## Finding a crystal with a target longitudinal speed of sound among crystals of three elements

Among 11 crystals of three elements, we look for one whose longitudinal speed of sound comes to 4.87 km/s, with a tolerance of 0.08 km/s. We compute the longitudinal speed of sound candidate by candidate, using vdW-DF-cx in SIESTA.

Earlier calculations supply the volume per atom for all candidates, and I list them here.

```
candidate,volume per atom (Å³)
HfSiC2 (P-4m2),13.13
LiNbCl6 (R-3),22.72
OsSnSe (Pmn2_1),20.10
LiIn2Ir (Heusler),17.24
Zn2NiCu (Pmmm),11.98
LaYCl6 (P-6),24.59
LiNbO3 (R3c),10.70
HfNiGe (half-Heusler),16.44
Li2SnPb (P4/mmm),21.42
Pb2SeS (R-3m),27.93
MgHgS2 (R3m),24.60
```

Earlier results show a trend for crystals of three elements. When their volume per atom is larger, their longitudinal speed of sound is mostly lower, so I let this guide the choice.

The search opens with LiNbCl6, which gives 3.77 km/s. The value falls short of the target. We therefore try HfNiGe, which has a smaller volume per atom of 16.44 Å³, and obtain 4.86 km/s. The result falls within the tolerance, so this is the crystal the search is after.